### A search through films that contain tungsten for a wanted surface energy

The question in this part is which of 13 films that contain tungsten has a surface energy of 0.56 J/m², within 0.10 J/m², where the surface energy is calculated for one candidate at a time with PBEsol in VASP 6.6.1.

The mean nearest-neighbour distance of each candidate is already known from earlier calculations and is listed in the table below.

| candidate | crystal structure | film | mean nearest-neighbour distance (Å) |
|---|---|---|---|
| Rb2WCl6(111) | Fm-3m | 17.0 Å | 2.6011 |
| TiWSi4(110) | F222 | 8.1 Å | 2.4763 |
| ZrWC(11-20) | P3m1 | 4.7 Å | 2.0905 |
| IrW(100) | Pmma | 11.1 Å | 2.6587 |
| TaW(100) | C2/m | 11.2 Å | 2.6890 |
| IrWO5(010) | Amm2 | 3.9 Å | 1.8672 |
| TaW2(001) | Fmmm | 20.3 Å | 2.7193 |
| WMoN2(100) | Imm2 | 5.7 Å | 2.0768 |
| W2Mo3(100) | C2/m | 6.4 Å | 2.6029 |
| NbW4(010) | Fmmm | 4.5 Å | 2.5954 |
| V2WC3(10-10) | P-62c | 12.8 Å | 2.0612 |
| W4Mo(100) | C2/m | 19.3 Å | 2.6547 |
| WMo(110) | CsCl type | 8.9 Å | 2.6567 |

Earlier results for films that contain tungsten show that those with a larger mean nearest-neighbour distance mostly also have a higher surface energy, and this trend was used to guide the choice of candidates.

I started with WMoN2(100), and its surface energy comes out as 2.13 J/m². As this is too high, a crystal with a smaller mean nearest-neighbour distance was needed, so IrWO5(010) (mean nearest-neighbour distance of 1.8672 Å) came next and gave 0.58 J/m². This value is sufficiently close to the target, so this crystal is the one the search was aiming for.